# Worked problem: a target formation energy among crystals that contain indium

Using MACE-MPA-0 in MACE, candidates among 12 crystals that contain indium are calculated one by one until one has a formation energy within 0.06 eV/atom of -1.34 eV/atom. From earlier calculations, the candidates have the volumes per atom shown in the table.

| candidate | volume per atom (Å³) |
|---|---|
| Ga3InAsN3 (Amm2) | 15.28 |
| InCuAu (P3m1) | 18.08 |
| InAu3O2 (Pmma) | 19.09 |
| Hf3InN4 (Pm-3m) | 11.95 |
| Sc4AlInN6 (Cmmm) | 11.33 |
| Al3Ga2InP6 (P31m) | 21.76 |
| In3SbP2 (Imm2) | 29.26 |
| In2CdSnO6 (P-6m2) | 14.44 |
| In8As5P3 (Pm) | 28.48 |
| In3B2Sb4P (R3m) | 26.63 |
| Ga2In3AsN4 (Imm2) | 16.07 |
| ZnIn4CdO8 (F-43m) | 13.86 |

Earlier results for crystals that contain indium show that those with a larger volume per atom mostly have a higher formation energy. This guides the choice of the next candidate.

First comes Ga3InAsN3. Its formation energy is -0.16 eV/atom. Above the target: a smaller volume per atom is needed, and Sc4AlInN6, at 11.33 Å³, gives -1.37 eV/atom. This is the crystal that was looked for, so the search ends here.